# Finding a crystal with a chosen elastic constant C33 among crystals of two elements

Out of 12 crystals of two elements, the goal is one with an elastic constant C33 of 126.9 GPa, within 4.0 GPa. Candidates are calculated one after another with vdW-DF-cx in SIESTA. Previous calculations have already provided the mean nearest-neighbour distance of all candidates, as shown here:

```
candidate	structure	mean nearest-neighbour distance (Å)
NbS2	CdI2 type	2.475
YI	P-3m1	3.101
MgSe	wurtzite	2.598
InP	wurtzite	2.570
HfO2	P4_2/nmc	2.066
HfSe2	CdI2 type	2.667
ZnS	P6_3mc	2.327
CdS	P6_3mc	2.525
CaAl2	P6/mmm	2.854
Sb2Se3	R-3m	2.872
SnSe2	CdI2 type	2.761
NiCl2	R-3m	2.377
```

For crystals of two elements, previous results suggest that the mean nearest-neighbour distance and the elastic constant C33 tend to move in opposite directions. So a candidate with a larger mean nearest-neighbour distance is likely to have a lower elastic constant C33.

Starting with SnSe2, the result is 31.3 GPa. To bring the value up, the next candidate needs a smaller mean nearest-neighbour distance. That is NbS2, with 2.475 Å, which gives 59.7 GPa. That is too low, so the next candidate should have a smaller mean nearest-neighbour distance: NiCl2, with 2.377 Å. It gives 28.2 GPa. That goes against the rule of thumb: NiCl2 is further from the target, so the mean nearest-neighbour distance alone doesn't decide it. We are below the target, so I chose HfO2, which has a smaller mean nearest-neighbour distance (2.066 Å). The calculation gives 367.6 GPa. Drawing a straight line through the last two points, the target sits near a mean nearest-neighbour distance of 2.287 Å. The closest remaining crystal is ZnS, at 2.327 Å, which gives 127.9 GPa. So this crystal is the one, found after five runs.